Target: an electron affinity of 4.130 eV, within 0.090 eV. The candidates are 14 films with (010) faces. Their electron affinity is calculated one by one with PBE0@PBE in GPAW. Before these calculations, the structures had been relaxed with PBEsol. The table below shows the band gap for each candidate. These values come from earlier calculations.

| candidate | crystal structure | film | band gap (eV) |
|---|---|---|---|
| GaPN2O(010) | Cm | 8.8 Å | 5.1 |
| AlGa2As3(010) | Imm2 | 18.1 Å | 2.2 |
| SiGeO4(010) | Pc | 5.1 Å | 6.9 |
| Zn2Cd2TeSe3(010) | Cm | 4.2 Å | 4.0 |
| Mg2SnO4(010) | Pbam | 9.8 Å | 5.4 |
| LaSbO4(010) | Pbcn | 12.9 Å | 5.2 |
| AlGaIn3As5(010) | Cm | 8.4 Å | 2.3 |
| AlHO2(010) | Pnma | 5.7 Å | 6.9 |
| AlGa2N3(010) | Immm | 8.3 Å | 2.8 |
| GaIn2As2P(010) | Cm | 6.2 Å | 1.7 |
| Al3AsP2(010) | Imm2 | 11.8 Å | 2.3 |
| Zn4SeS3(010) | Cm | 7.7 Å | 4.4 |
| ZrO2(010) | Pnma | 6.8 Å | 6.1 |
| Ga5SbAs2P2(010) | Cm | 6.0 Å | 1.5 |

Earlier results for films with (010) faces show a trend. Those with a larger band gap mostly have a smaller electron affinity. This guides the choice. The rule applies only to films with (010) faces.

The search starts with AlGa2N3(010). The result is 2.832 eV. Too low. The next pick is Ga5SbAs2P2(010), whose band gap is smaller, at 1.5 eV. The result is 4.281 eV. A straight line through the last two results puts the target at a band gap of about 1.6 eV. Of the remaining candidates, GaIn2As2P(010) comes nearest, at 1.7 eV. It gives 4.071 eV. This is the crystal sought. The search is complete.